The target is an ionisation energy of 5.271 eV, within 0.040 eV. There are 11 films that contain indium to choose from. Candidates are calculated one by one, using HSE06+D3(BJ) in VASP. A separate method was used for the structures. They were relaxed with PBEsol first.

The table below shows the band gap for each candidate. These values come from earlier calculations.

| candidate | crystal structure | film | band gap (eV) |
|---|---|---|---|
| AlGa2InSb4(11-20) | P3m1 | 4.4 Å | 2.0 |
| GaInAsP(11-20) | P3m1 | 8.1 Å | 2.1 |
| GaInSb2(11-20) | R3m | 4.5 Å | 1.7 |
| In2S3(0001) | R-3c | 8.8 Å | 2.7 |
| In3SbP2(100) | I-4m2 | 4.3 Å | 1.8 |
| InAs(110) | zinc blende | 8.6 Å | 1.5 |
| GaInSeS(100) | Pmn2_1 | 3.9 Å | 1.8 |
| Al2In3SbAs4(010) | Cm | 6.4 Å | 0.9 |
| GaInSbP(11-20) | R3m | 4.2 Å | 2.1 |
| In3Sb2P(010) | Imm2 | 6.7 Å | 0.9 |
| InSb(110) | zinc blende | 9.2 Å | 1.4 |

For films that contain indium, earlier results link two properties. When the band gap is larger, the ionisation energy is mostly higher. The search follows this trend.

The first candidate is AlGa2InSb4(11-20). Its ionisation energy comes out at 5.549 eV. Too high. The next candidate needs a smaller band gap. That is GaInSeS(100), at 1.8 eV. Its result is 6.020 eV. This step went the wrong way. GaInSeS(100) was chosen for its band gap, but the result moved away. The band gap alone does not decide. The search continues. To come down, the next choice is InSb(110), whose band gap of 1.4 eV is smaller. It gives 4.922 eV. A straight line through the last two results puts the target at a band gap of about 1.5 eV. Among the crystals left, InAs(110) comes nearest, at 1.5 eV. It gives 5.284 eV. This is the crystal we were looking for.